Among 16 crystals that contain silver, we look for one whose elastic constant C13 comes to 141.58 GPa within 3.00 GPa, calculating the elastic constant C13 with r2SCAN in VASP 6.6.1 for one candidate after another.

For each of the candidates, the volume per atom has been determined in previous calculations. The values are as follows.

| candidate | structure | volume per atom (Å³) |
|---|---|---|
| In3AgSb2Te2 | P-4m2 | 34.66 |
| CuAgBi2O4 | P-6m2 | 17.85 |
| AgGaS2 | P3m1 | 18.84 |
| BaAgAs | P6_3/mmc | 27.81 |
| InAg3 | P-6m2 | 18.85 |
| InAgO2 | R-3m | 14.81 |
| AgHF2 | R-3m | 13.89 |
| SrAgO2 | P4/mmm | 14.86 |
| InAgO | P4/mmm | 17.41 |
| Y2CuAgO4 | P-6m2 | 15.92 |
| GaAgHg2S4 | I-42m | 23.77 |
| GaAgTe2 | I-42d | 30.66 |
| AlAgTe2 | I-42d | 30.68 |
| AgBiO2 | R-3m | 18.40 |
| Al4Co2AgRu | I4/mmm | 12.82 |
| LaAg2 | P6/mmm | 24.70 |

Earlier results for crystals that contain silver show that those with a larger volume per atom mostly have a lower elastic constant C13. This guides the choice among the candidates.

For the first candidate, AgBiO2, the elastic constant C13 is found to be 86.65 GPa.

To raise the result, a crystal with a smaller volume per atom is chosen, namely Al4Co2AgRu at 12.82 Å³, and it yields 140.39 GPa.

The value lies within the tolerance, so this is the crystal the search was meant to find.